## Crystals of space group Cm that contain oxygen: picking one by its shear modulus

We have 14 crystals of space group Cm that contain oxygen and want one whose shear modulus is 14.03 GPa, give or take 2.00 GPa. We calculate the shear modulus for one candidate after another with SevenNet-l3i5+D3(BJ) in SevenNet. From earlier calculations we already have the formation energy of each candidate, and we put them in a table.

```json
[
  {"candidate": "SnSiO3", "formation energy (eV/atom)": -2.02},
  {"candidate": "MgZn4CdO6", "formation energy (eV/atom)": -1.57},
  {"candidate": "In2SiGeO7", "formation energy (eV/atom)": -2.00},
  {"candidate": "AlGa2InO6", "formation energy (eV/atom)": -2.01},
  {"candidate": "Sc2TaNbO8", "formation energy (eV/atom)": -3.10},
  {"candidate": "AlInO3", "formation energy (eV/atom)": -2.21},
  {"candidate": "Y2HfTiO7", "formation energy (eV/atom)": -3.44},
  {"candidate": "HfTi2Pb3O9", "formation energy (eV/atom)": -2.45},
  {"candidate": "NaLi7O4", "formation energy (eV/atom)": -1.84},
  {"candidate": "HfZn2SnO6", "formation energy (eV/atom)": -2.13},
  {"candidate": "La4Lu2ScAlO12", "formation energy (eV/atom)": -3.47},
  {"candidate": "KPH2SeO3", "formation energy (eV/atom)": -1.50},
  {"candidate": "Al3InO6", "formation energy (eV/atom)": -2.66},
  {"candidate": "Cs3Rb5O4", "formation energy (eV/atom)": -1.05}
]
```

We lean on a trend from earlier results. In crystals of space group Cm that contain oxygen, the ones with a higher formation energy mostly show a lower shear modulus, and that tells us where to look.

First up is Cs3Rb5O4. It comes out at 3.78 GPa. That is too low, so we pick a crystal with a lower formation energy: KPH2SeO3, at -1.50 eV/atom, which gives 13.42 GPa. Here we find it: this is the crystal we are after.